Reaching a target mean nearest-neighbour distance in MnFeB8 (P2/m) by varying the strain along [001] under uniaxial stress

The question addressed by these PET-OMat-S calculations in UPET is at which strain along [001] under uniaxial stress the mean nearest-neighbour distance of MnFeB8 (P2/m) equals 1.7533 Å, within a tolerance of 0.0020 Å. Only the settings -3, -2, -1 and 0 % were available for the runs.

The first run, at 0 %, gives 1.7750 Å.

At this point the result is too high. It is known that stretching a crystal usually moves its atoms apart. This points the search toward −1 %, where the value is 1.7642 Å.

A straight line through the last two runs reaches the target at about −2.0 %. The nearest available setting is −2 %, which gives 1.7530 Å.

The value is close enough to the target, and the search ends after three runs.